The aim is to find the biaxial strain in the (0001) plane at which the volume per atom of Se (P3_121) reaches 23.79 Å³, within 0.04 Å³. Calculations with revPBE+D3(BJ) in SIESTA are used. Results can be obtained for -2.25, -1.5, -0.75 and 0 %, but not for intermediate or other settings.

At 0 %, the first run yields 24.02 Å³. The current value is too high, and stretching a crystal usually gives it more volume. The search therefore moves to −0.75 %, which yields 23.78 Å³. This satisfies the target within tolerance, and the search ends. Between the runs, the interpolated setting for exactly 23.79 Å³ is about −0.719 %.